The task is to find a crystal with a density of 6.82 g/cm³, within 0.20 g/cm³. There are 13 crystals that contain cobalt to choose from. We calculate them one by one with r2SCAN in VASP. We start from the mean atomic mass, which is known for all candidates:

| candidate | structure | mean atomic mass (u) |
|---|---|---|
| AlCo | CsCl type | 43.0 |
| CoNiPtSi6 | Imm2 | 53.5 |
| CoPdPt6Si8 | Pm | 97.5 |
| ZrCoF6 | Fm-3m | 33.0 |
| Nb2CoNi2Si4 | P3m1 | 52.7 |
| CoPd3 | P6_3/mmc | 94.5 |
| CoNi3 | P6_3/mmc | 58.8 |
| Al2CoRu | P4/mmm | 53.5 |
| Co3Rh | Cu3Au type | 69.9 |
| CoIrSi4 | R-3m | 60.6 |
| ZrCo6Si2Ge4 | P-6m2 | 60.9 |
| Al3CoNiRu | P3m1 | 49.9 |
| CoPdSi2 | Pmc2_1 | 55.4 |

Earlier results for crystals that contain cobalt show a pattern. Those with a higher mean atomic mass mostly have a higher density. We use this to choose the next candidate.

1. Our first choice is CoIrSi4. The calculated density is 7.26 g/cm³.
2. This lies above the target. So we move to a lower mean atomic mass. CoPdSi2 has 55.4 u and gives 7.06 g/cm³.
3. Linear estimate puts the mean atomic mass at about 49.2 u, so Al3CoNiRu (49.9 u) is next. It gives 6.85 g/cm³.

With this crystal the search is complete.